Bulk modulus across a set of crystals of three elements

We search 9 crystals of three elements for a bulk modulus of 149 GPa, within 10 GPa, calculating one candidate at a time with PET-OMat-S in UPET 0.3.1.

For each candidate, the volume per atom from earlier calculations is given in the table.

```
candidate,structure,volume per atom (Å³)
YNiIr,Imma,16.7
GdNiSb,half-Heusler,21.9
Ba2PbP2,Cmc2_1,33.1
Mg3SbAs,Cmme,26.6
GaFe2Co,P4/mmm,12.0
Zr4CoIr7,C2/m,16.6
W4Mo3N7,P3m1,10.3
ZnMo3N,Pm-3m,13.7
VW2N3,Amm2,9.8
```

Earlier results for crystals of three elements show that those with a larger volume per atom mostly have a lower bulk modulus. This trend guides the choice of candidates.

For the first candidate, GdNiSb, the bulk modulus comes out as 86 GPa. Below the target, the search moves to a smaller volume per atom and takes YNiIr (16.7 Å³). This gives 153 GPa. This result lies within the tolerance, so this crystal is the one looked for.